The task is to find, among 8 crystals of space group P6_3mc that contain oxygen, a crystal with a maximum zone-centre phonon frequency without LO shift of 1040 cm⁻¹, within 20 cm⁻¹. Candidates are calculated one after another with MACE-MPA-0+D3(BJ) in MACE 0.3.16. Earlier calculations give the volume per atom for each candidate, as shown below.

\begin{tabular}{lr}
\hline
candidate & volume per atom (Å³) \\
\hline
YScCO & 15.269 \\
YAlCO & 13.327 \\
YGaCO & 13.400 \\
TiCO4 & 16.322 \\
YInCO & 16.099 \\
TiSiO4 & 20.688 \\
MgO & 11.865 \\
SnSiO4 & 22.762 \\
\hline
\end{tabular}

The choice is guided by earlier results for crystals of space group P6_3mc that contain oxygen, which show that those with a larger volume per atom mostly have a higher maximum zone-centre phonon frequency without LO shift.

The search opens with MgO. Its maximum zone-centre phonon frequency without LO shift is 630 cm⁻¹.

Since the value lies below the target, TiCO4 follows, with its larger volume per atom of 16.322 Å³. It yields 1051 cm⁻¹.

This crystal is therefore the one that was sought, and the search ends here.